The formation energy of crystals that contain sulfur and the choice of one crystal to match a target

Using RPA@r2SCAN in VASP, we calculated the formation energy of one candidate at a time, looking among 13 crystals that contain sulfur for a value of -1.07 eV/atom within 0.05 eV/atom. The structures used here had first been relaxed with a different method, HSE06. The table below listed the candidates with their mean atomic mass, which was known before the search began.

```
candidate,mean atomic mass (u)
AlAuS2 (P3m1),72
MgCdS2 (P3m1),50
Al2AgAuS4 (P3m1),61
CaMg2S3 (P-3m1),31
ScCuS2 (R-3m),43
AgGaS2 (P3m1),60
CaCu2S2 (P-3m1),46
MgS (wurtzite),28
HgPbS2 (P-4m2),118
InAgSeS (R3m),83
ScCdPS (R3m),55
MgS (rock salt),28
MgS (zinc blende),28
```

The choice was guided by earlier results for crystals that contain sulfur: among them, a higher mean atomic mass mostly came with a higher formation energy.

1. We began with Al2AgAuS4 and obtained -0.88 eV/atom.
2. The last value exceeded the target, so MgCdS2, with its lower mean atomic mass of 50 u, was calculated next, giving -1.32 eV/atom.
3. Treating the last two results as lying on a straight line suggested a mean atomic mass of about 56 u, so ScCdPS, with 55 u, was calculated next, yielding -1.00 eV/atom.

After three runs, the search was stopped. The results gathered and the guiding rule placed the mean atomic mass of the wanted crystal between 50 u and 55 u, but no remaining candidate had a value there. Of the crystals computed, ScCdPS came closest, with -1.00 eV/atom.